## Screening of crystals that contain tin for a target maximum zone-centre phonon frequency without LO shift

Among 8 crystals that contain tin, one with a maximum zone-centre phonon frequency without LO shift of 186 cm⁻¹, within 4 cm⁻¹, was sought. The maximum zone-centre phonon frequency without LO shift was calculated for one candidate at a time with the unnamed plane-wave code at the HSEsol level. For all candidates, the mean atomic mass was known beforehand. The values are given below.

| candidate | mean atomic mass (u) |
|---|---|
| NiPd2Sn (P4/mmm) | 97.6 |
| InAuSn (half-Heusler) | 143.5 |
| CdSnS2 (P4/mmm) | 73.8 |
| Ti3Sn (Cu3Au type) | 65.6 |
| InNiSn (half-Heusler) | 97.4 |
| Fe2CoSn (F-43m) | 72.3 |
| InCuSn (half-Heusler) | 99.0 |
| Fe2PtSn (F-43m) | 106.4 |

In earlier results for crystals that contain tin, candidates with a higher mean atomic mass mostly showed a lower maximum zone-centre phonon frequency without LO shift. The search is directed accordingly.

The search was started with Ti3Sn. Its maximum zone-centre phonon frequency without LO shift was found to be 264 cm⁻¹. Since the last result was too high, a candidate with a higher mean atomic mass was taken. For Fe2PtSn (106.4 u), 186 cm⁻¹ was obtained. This crystal meets the tolerance and is recorded as the result of the search, which required two runs.